**Screening crystals of space group R3c for a target refractive index**

The goal is a refractive index of 2.21, to within 0.03, among 12 crystals of space group R3c. Candidates are calculated one after another with r2SCAN in the unnamed code. For every candidate, the minimum direct gap is already available from previous calculations and is listed below.

```
candidate  minimum direct gap (eV)
ScAlO3                        5.38
CaTiO3                        3.31
ZnGeO3                        2.46
SrTiO3                        2.48
NaTaS3                        1.34
LiNbO3                        4.08
ZnSnO3                        2.00
AlBiO3                        3.53
Ag3SbS3                       1.74
CdTiO3                        3.08
NaNbO3                        3.33
ScGaO3                        4.73
```

Guide for the choice: in earlier results for crystals of space group R3c, the refractive index was mostly lower where the minimum direct gap was larger.

First run: SrTiO3, giving 2.34.

Too high, so next comes a crystal with a larger minimum direct gap: CdTiO3, at 3.08 eV. It gives 2.38.

CdTiO3 breaks the rule of thumb: its result lies further from the target, so more than the minimum direct gap plays a part. Since that is too high, NaNbO3, with a larger minimum direct gap of 3.33 eV, is next. Result: 2.18.

This is the crystal that was looked for. Total: three runs.